Determination of the biaxial strain in the (10-10) plane that yields a prescribed volume per atom in AlGaPN (P3m1)

The aim is a volume per atom of 15.089 Å³ for AlGaPN (P3m1), with a tolerance of 0.030 Å³. The required biaxial strain in the (10-10) plane is located by a series of PBEsol calculations in Quantum ESPRESSO 7.5. The settings considered here are restricted to -3, -2, -1 and 0 %.

The search is begun at 0 %, where 15.414 Å³ is found. It is known that stretching a crystal usually gives it more volume. With the current value too high, the calculation was therefore repeated at −1 %, which yielded 15.253 Å³. From a straight line through the two most recent results, the target is expected at about −2.0 %. The run is made at −2 %, the nearest available setting, and gives 15.069 Å³. With this value, the target of 15.089 Å³ is met within the tolerance, so the search was ended after three runs.